Which biaxial strain in the (010) plane gives TiWO4 (Cmmm) a density of states near the Fermi level of 0.675 states/eV per atom? A deviation of up to 0.005 states/eV per atom is accepted. The density of states near the Fermi level is calculated with PBEsol in the unnamed code. Calculations can be done for 0, +1, +2 and +3 % and for no other setting.

A first calculation at 0 % gives 0.584 states/eV per atom. The value from the first run is too low. That run used an extreme setting, so every remaining setting lies on one side. We try +1 % next and get 0.609 states/eV per atom. A straight line through the last two runs reaches the target near +3.6 %. The nearest available setting is +3 %, which gives 0.675 states/eV per atom. That is within the tolerance, so no further run is needed. Total: three runs.